**Finding the biaxial strain in the (0001) plane that gives BN (P-6m2) a chosen band gap**

The biaxial strain in the (0001) plane is adjusted until the band gap of BN (P-6m2) lies within 0.01 eV of 4.52 eV. Each run uses rev-vdW-DF2 as implemented in VASP. Runs could be carried out at -4.5, -3, -1.5 and 0 % and at no other setting.

The search begins at −3 %, which gives 4.45 eV.

Since the value is too low and one run gives no direction, the next run is at −4.5 %. It yields 4.53 eV.

The result meets the target of 4.52 eV within the tolerance. No further run is needed, and the search ends after two runs.

Between the runs, the value 4.52 eV is crossed at about −4.31 %, according to interpolation.